Among 16 crystals that contain indium, we look for a shear modulus of 47.1 GPa within 3.0 GPa. Candidates are run one after another, with r2SCAN in the unnamed code.

We already have the mean nearest-neighbour distance of every candidate from earlier calculations. The table shows them.

```
candidate,structure,mean nearest-neighbour distance (Å)
ScGaIn2O6,P-6m2,2.03
Sc6In2CN,Fm-3m,2.43
InAgTeSe,Pmm2,2.68
Al3Ga2InP6,P31m,2.38
Ga5InAs6,P3m1,2.47
Al2Ga3InN6,P31m,1.93
InCuSeS,Pmm2,2.39
GaInAg2Se4,I-4,2.50
LuIn3,Cu3Au type,3.23
AlIn3Sb3As,R3m,2.65
AlGaIn2AsP3,Cm,2.44
Li2ScInO4,I-4m2,2.13
In2Au,CdI2 type,2.83
GaInAs2,R3m,2.50
In2CuAsSe2,I-4m2,2.53
InAlN2,P3m1,1.97
```

For crystals that contain indium, those with a larger mean nearest-neighbour distance mostly have a lower shear modulus. We use this to choose the next candidate.

For InAgTeSe, the first candidate, the shear modulus is 13.6 GPa.

Below target. Al3Ga2InP6 has a smaller mean nearest-neighbour distance, 2.38 Å, and gives 48.9 GPa.

That matches 47.1 GPa. The search ends after two runs.